Which of 11 crystals that contain titanium has a mean nearest-neighbour distance of 1.95 Å within 0.02 Å? To answer this, candidates were calculated one after another using MACE-MPA-0 as implemented in MACE 0.3.16.

The mean atomic mass of each candidate is already known and is listed below.

```
candidate         mean atomic mass (u)
TiCO4 (Cmmm)                     20.65
TiTaNb4N6 (P3m1)                 57.04
Ti2TaN3 (Cm)                     53.12
LiTiSnSbO6 (R3)                  39.13
TiTaRu2 (P4/mmm)                107.74
TiVSi2 (P4/mmm)                  38.74
ZrHfTiGeO8 (P2)                  43.18
Ti3VO8 (P-4m2)                   26.88
HfTiC2 (P4/mmm)                  62.59
Sr2TiSnO6 (Amm2)                 43.78
Ti2C (R-3m)                      35.91
```

The choice of the next candidate draws on earlier results for crystals that contain titanium, in which a higher mean atomic mass was mostly accompanied by a larger mean nearest-neighbour distance. The calculation for HfTiC2, the first candidate, gives 2.26 Å. This is too high, so a crystal with a lower mean atomic mass was chosen next: TiVSi2, with a mean atomic mass of 38.74 u. It gives 2.47 Å. Contrary to the expected trend, TiVSi2 moves the result away from the target, so the mean atomic mass cannot be the sole guide. Being above the target, this result points to a lower mean atomic mass. TiCO4, with 20.65 u, was therefore calculated next and gives 1.75 Å. A linear estimate from the two most recent results places the target near a mean atomic mass of 25.67 u. The nearest remaining candidate is Ti3VO8, with 26.88 u, which yields 1.95 Å. The search is thus completed with Ti3VO8, whose value of 1.95 Å meets the target, after four runs.